The question is at which biaxial strain in the (10-10) plane the mean nearest-neighbour distance of ZnHgSeS (P3m1) reaches 2.400 Å, within 0.002 Å. We answer it with Stillinger-Weber calculations in LAMMPS. The set of possible runs is limited to -4.5, -3, -1.5 and 0 %.

So first we try −4.5 %. That gives 2.386 Å. The value so far is too low. We know that stretching a crystal usually moves its atoms apart, so the next setting should lie on the side that corrects this. That points to −1.5 %, which gives 2.415 Å. If we draw a straight line through the last two runs, it reaches the target at about −3.1 %. The nearest setting we can use is −3 %, and that gives 2.400 Å. That meets the target of 2.400 Å within the tolerance. The search took three runs in total.